Screening crystals that contain bismuth for a target minimum direct gap

Target: a minimum direct gap of 1.594 eV, within 0.080 eV. Candidates: 13 crystals that contain bismuth. Method: LDA in VASP 6.6.1, one candidate per run.

Known values of formation energy from earlier calculations:

```
candidate            formation energy (eV/atom)
Ca2TaBiO6 (I4/m)                         -2.811
Ba2Bi2Se5 (P-3m1)                        -1.059
SnPbBi2O6 (R3)                           -1.577
Na2SnBiAsS6 (P3)                         -0.645
WBi2O6 (Aea2)                            -2.060
Rb2LiBiCl6 (P4/mmm)                      -1.674
LiBiO3 (R-3c)                            -1.536
TaSn2BiO6 (I4/m)                         -1.934
Sr2TaBiO6 (I4/m)                         -2.891
Ba2TaBiO6 (I4/m)                         -2.901
La2AlBiO6 (C2/m)                         -3.074
LiHf2BiO6 (Fm-3m)                        -2.833
MgHfBi2O6 (R3)                           -2.561
```

Among crystals that contain bismuth, those with a higher formation energy mostly have a smaller minimum direct gap, according to earlier results. The search uses this trend.

1. The search begins with LiBiO3, which gives 0.915 eV.
2. Since this is too low, a crystal with a lower formation energy is taken next: WBi2O6, with a formation energy of -2.060 eV/atom, which gives 1.699 eV.
3. Linear estimate: a formation energy of about -1.990 eV/atom. Nearest remaining candidate: TaSn2BiO6, at -1.934 eV/atom. Result: 1.636 eV.

The result is close enough to 1.594 eV, so this is the crystal looked for.